To find the pressure that brings the mean nearest-neighbour distance of Ti2CS (P6_3/mmc) to 2.2192 Å within 0.0010 Å, runs with PBE in ABINIT 10.8.3 are made at several settings. Runs could be performed at 0, 2, 4 and 8 GPa and at no other settings.

A first calculation at 0 GPa gives 2.2484 Å. The value so far was too high. Since pressure usually brings the atoms closer together, the next run moved to 4 GPa, which gave 2.2334 Å. By a linear estimate from the last two runs, the target lies at about 7.8 GPa. At 8 GPa, the nearest setting available, the value is 2.2197 Å. Since this is within the tolerance of the target value, the search was complete after three runs.